The goal is an effective hole mass of 2.77 mₑ for ZnGeO3 (R3c), give or take 0.02 mₑ. The question is what biaxial strain in the (10-10) plane gets there. We use PBE calculations in GPAW 26.7.0 to find out. Runs were possible at a fixed set of settings only. These were -2, -1, 0, +1 and +2 %.

At 0 %, the calculation gives 2.56 mₑ. This falls short of the target. A single run cannot show the trend, so we test −1 %. It gives 2.65 mₑ. A straight line through the last two runs hits the target at about −2.3 %. The nearest available setting is −2 %. It gives 2.78 mₑ. The value is within the tolerance. No further runs are needed.

Below is a list of every run, from first to last.

\begin{tabular}{lr}
\hline
strain (\%) & hole mass (mₑ) \\
\hline
0 & 2.56 \\
-1 & 2.65 \\
-2 & 2.78 \\
\hline
\end{tabular}